Among 8 crystals of the CsCl type, one with a Debye temperature of 577.9 K, within 6.0 K, is to be found. Candidates are calculated one by one with SevenNet-0 in SevenNet. The table below lists the candidates with their mean atomic mass, which is already known.

```
candidate  mean atomic mass (u)
ScCu                       54.3
GdCu                      110.4
AlFe                       41.4
MgAg                       66.1
MnZn                       60.2
TiRu                       74.5
ScAg                       76.4
LaZn                      102.1
```

Among crystals of the CsCl type, a higher mean atomic mass mostly goes with a lower Debye temperature, according to earlier results. This helps us choose the next candidate. Starting with ScCu, we find a Debye temperature of 259.9 K. The result is below the target. The next candidate should have a lower mean atomic mass, so we take AlFe (41.4 u) and obtain 576.3 K. We have found the crystal we were looking for, which ends the search.